Among 11 crystals of four elements, one with a minimum direct gap of 5.20 eV, within 0.10 eV, was sought. Each candidate was calculated in turn with HSE06 in VASP 6.6.1. These calculations used structures relaxed previously with PBE+D3(BJ).

Each candidate's mean atomic mass, known beforehand, is given in the table below.

| candidate | mean atomic mass (u) |
|---|---|
| WMoTe2S2 (P3m1) | 99.9 |
| AuBiH4O4 (P2/m) | 47.4 |
| CaZnAsI (P3m1) | 76.8 |
| InSbTe2Se (R3m) | 114.2 |
| KLiH2O2 (C2) | 13.3 |
| ScAuSeS (P3m1) | 88.2 |
| W3MoSe4S4 (P-6m2) | 91.0 |
| BiAsTeSe2 (R3m) | 113.9 |
| Bi2Sb2Te3S3 (Cm) | 114.0 |
| W3MoSe2S6 (P3m1) | 83.1 |
| GaIn3Se3S (P3m1) | 85.4 |

Among crystals of four elements, earlier results had shown that the minimum direct gap was mostly smaller where the mean atomic mass was higher. The candidates were picked with this in mind.

For W3MoSe2S6, the first candidate, the minimum direct gap came out as 1.55 eV. Since the value fell short of the target, KLiH2O2, with its lower mean atomic mass of 13.3 u, was taken next, giving 5.15 eV. That result was within the tolerance, and the search among the crystals ended with this one.